We want a crystal among 12 crystals with the Heusler structure whose lattice parameter a is 6.381 Å to within 0.030 Å. Each candidate is calculated separately with PBEsol in the unnamed code. The following table gives the mean atomic mass, already known, for each candidate.

```
candidate  mean atomic mass (u)
MnInNi2                    71.8
MnAlNi2                    49.8
FeCo2Si                    50.4
Ti2NbPt                    95.9
MnRu2Ge                    82.4
Ta2IrW                    184.5
Al2NiRu                    53.4
Ta2ZnMo                   130.8
MnGaNi2                    60.5
CrCo2Ge                    60.6
TiTaMo2                   105.2
TiCo2Ge                    59.6
```

In earlier results on crystals with the Heusler structure, the lattice parameter a was mostly larger for those with a higher mean atomic mass. This trend guides the choice. The first candidate is MnInNi2, with a lattice parameter a of 5.957 Å. The result lies below the target. A crystal with a higher mean atomic mass comes next, Ta2ZnMo (130.8 u), and gives 6.363 Å. That matches the target of 6.381 Å, and the search among the crystals stops here.